**Dependence of the volume per atom of ZnS (zinc blende) on strain along [111] under uniaxial stress**

At what strain along [111] under uniaxial stress does the volume per atom of ZnS (zinc blende) reach 20.37 Å³ within 0.02 Å³? Runs with PBE in VASP 6.6.1 settle this. Calculations are available only at -1.5, -0.75, 0, +0.75 and +1.5 %, so the answer must be chosen from these settings.

In the first run, at 0 %, the value obtained is 20.21 Å³.

It is known that stretching a crystal usually gives it more volume. The present value is too low, so the search moves to +1.5 % and obtains 20.37 Å³. This agrees with the target of 20.37 Å³ within the tolerance, so the search ends after two runs.